At which biaxial strain in the (001) plane does the volume per atom of Sc3InN4 (C2/m) reach 11.13 Å³, within 0.01 Å³? This section answers the question with PET-OMAD-S+D3(BJ) calculations in UPET. Calculations are available only at -1.5, -1, -0.5 and 0 %.

At −1.5 %, the starting point, the value is 10.98 Å³. It is known that stretching a crystal usually gives it more volume. Given a result that is too low, the search continued with −1 %, which gave 11.06 Å³. A straight line through the previous two results crosses the target at about −0.56 %. Taking the nearest available setting, −0.5 %, yields 11.13 Å³. This meets the target 11.13 Å³ within the tolerance, and no further run is needed.